Finding the pressure that gave TaNbN2 (P3m1) a set mean nearest-neighbour distance

The question was at which pressure the mean nearest-neighbour distance of TaNbN2 (P3m1) came to 1.951 Å, within 0.001 Å. This was answered by PBEsol calculations in VASP. Only the settings 0, 2.5, 5 and 10 GPa were available for runs.

The series began at 0 GPa, with a result of 1.971 Å. Result too high. Because pressure usually brings the atoms closer together, the search moved to 5 GPa, which returned 1.961 Å.

A linear estimate placed the target at about 10.0 GPa. The run was made at 10 GPa instead, as the nearest possible setting, and gave 1.951 Å. This result was close enough to the target of 1.951 Å, within the tolerance, and the search was finished.